Runs with PBEsol in SIESTA determine at which biaxial strain in the (001) plane the strain normal to the plane of TiPtSn (half-Heusler) comes to -2.92 %, within 0.30 %. No settings other than -3, -1.5, +1.5 and +3 % are available for runs.

First run at -1.5 %: 1.75 %. So far the result is too high, and because a crystal that is stretched in a plane usually gets thinner across it, the search moves to +1.5 %: -1.59 %.

Taking the last two runs as a straight line, the target falls at about +2.7 %. The closest setting available, +3 %, yields -3.04 %. The result is within the tolerance, and the search stops.